## Searching over biaxial strain in the (0001) plane for a target band gap in Ge2Sb2Te5 (P-3m1)

I looked for the biaxial strain in the (0001) plane at which Ge2Sb2Te5 (P-3m1) has a band gap of 0.260 eV, allowing 0.001 eV either way, and used rev-vdW-DF2 in Quantum ESPRESSO 7.5 for every run. Runs can be done at 0, +1.5, +3 and +4.5 % and at no other setting.

My first run was at +3 %. It gave 0.229 eV. The result lies below the target, but one run says nothing about the direction, so I added a run at 0 %. That gave 0.259 eV. Since this lies within the tolerance, no further runs were needed. The search took two runs in total.